I want to know at which pressure the mean nearest-neighbour distance of Ag2Pd (Immm) comes to 2.80 Å, within 0.01 Å. To find out, I run EAM calculations in LAMMPS 22 Jul 2025. I can only run the calculation at the following settings: 0, 3, 6 and 9 GPa.

A run at 0 GPa comes first, and it yields 2.82 Å.

My result is too high at this point. Since pressure usually brings the atoms closer together, the next setting should be 3 GPa. It gives 2.80 Å. That meets the tolerance, and the search is complete.